Which pressure brings the Fermi velocity of Cd2AsI (P-6m2) to 4.758 ×10⁵ m/s, give or take 0.010 ×10⁵ m/s? The answer comes from r2SCAN calculations in VASP 6.6.1. Results are available for 0, 0.5, 1 and 2 GPa, and nowhere in between.

Starting at 0 GPa gives a value of 4.657 ×10⁵ m/s. A first run at the edge of the range gave a value that was too low. Because settings remain on one side only, 1 GPa is tried next. It gives 4.796 ×10⁵ m/s.

By a linear estimate from the last two runs, the target lies at about 0.73 GPa. Running at 0.5 GPa, the nearest available setting, gives 4.730 ×10⁵ m/s. Neither 0.5 GPa nor 1 GPa gives a result within the tolerance, even though these neighbouring settings enclose the target of 4.758 ×10⁵ m/s. The better of the two is 0.5 GPa, at 4.730 ×10⁵ m/s. A linear estimate between them puts the target at about 0.71 GPa.